# A chosen maximum zone-centre phonon frequency without LO shift sought among crystals that contain lead

A crystal with a maximum zone-centre phonon frequency without LO shift of 126 cm⁻¹, within 20 cm⁻¹, was sought among 11 crystals that contain lead. The maximum zone-centre phonon frequency without LO shift was calculated for one candidate after another with PBE in VASP.

Below, each candidate is given with its mean atomic mass, which was known in advance.

```
candidate                  mean atomic mass (u)
Si9Pb (I-4)                               46.00
TlPbI3 (cubic perovskite)                158.46
CdPbTeSe (R3m)                           131.55
Pb2SbCl (P3m1)                           142.90
SrTi2PbO6 (P4/mmm)                        48.65
PbIF (P4/nmm)                            117.70
SrHfTiPbO6 (Pmmm)                         61.72
Ge2PbSe3 (P-3m1)                          98.23
Ca3PbO (Pm-3m)                            68.69
BaPbAsI (Pmm2)                           136.59
SiPb3 (P3m1)                             162.42
```

For crystals that contain lead, a higher mean atomic mass has been found in earlier results to go mostly with a lower maximum zone-centre phonon frequency without LO shift. The choice was guided by this. For BaPbAsI, the first candidate, the maximum zone-centre phonon frequency without LO shift came out as 162 cm⁻¹. The result exceeded the target, and Pb2SbCl, whose mean atomic mass was 142.90 u, was chosen for its higher mean atomic mass. It gave 126 cm⁻¹. This lies within the tolerance, and the search was stopped after two runs, with this crystal as the result.